We look for a crystal with a band gap of 0.946 eV, allowing 0.200 eV, among 9 crystals of three elements. One candidate at a time is calculated with PBE in GPAW 26.7.0. The crystal structures were relaxed beforehand with LDA, a different method from the one used for the values here. The mean atomic mass of each candidate is already known and is listed in the table below.

```
candidate,structure,mean atomic mass (u)
Al3Sb2As,Imm2,66.56
MgSiO3,R-3,20.08
NaMoC3,cubic perovskite,30.99
CsBiO2,P4mm,93.47
LiGaNi,P-62m,45.12
AlIn3O6,R3,46.74
MgGeO3,R-3,28.99
Cu3Ag3Sb2,Pmm2,94.72
Zn2PdRu,Pmm2,84.56
```

Within crystals of three elements, the band gap has mostly been smaller where the mean atomic mass is higher, according to earlier results. This rule, limited to crystals of three elements, steers the choice of candidates.

For Cu3Ag3Sb2, the first candidate, the calculated band gap is 0.000 eV. Because this is too low, we try Zn2PdRu, which has a lower mean atomic mass (84.56 u), and obtain 0.000 eV. The value is too low. A lower mean atomic mass should help, so Al3Sb2As (66.56 u) is next. Its result is 1.029 eV. The search ends with Al3Sb2As, whose value of 1.029 eV meets the target of 0.946 eV. It took three runs.